Goal: a volume per atom of 27.792 Å³ for Sb2TeSe2 (R-3m), within 0.010 Å³, by varying the strain along [11-20] under uniaxial stress. All runs use MACE-MPA-0+D3(BJ) in MACE. Calculations can be run at -2, -1, 0, +1 and +2 % and at no other settings.

Run 1 at 0 %: 27.870 Å³. It is known that stretching a crystal usually gives it more volume. As the value so far is too high, -1 % is chosen next and yields 27.795 Å³. The tolerance is met, which completes the search after two runs.